Calculations with PBEsol in VASP 6.6.1 are used to find a biaxial strain in the (001) plane for KPH2SO3 (Cm). At that setting, the minimum direct gap should equal 4.649 eV within 0.009 eV. Calculations are available only at the following settings: 0, +1, +2 and +3 %.

The search starts at 0 %, which gives 4.696 eV. The value from the first run is too high. That run used the outermost setting, so nothing lies further in that direction. We therefore turn to +1 %, and obtain 4.643 eV. This lies within the tolerance of the target, so the search ends. An interpolation between the runs places the exact value of 4.649 eV at about +0.89 %.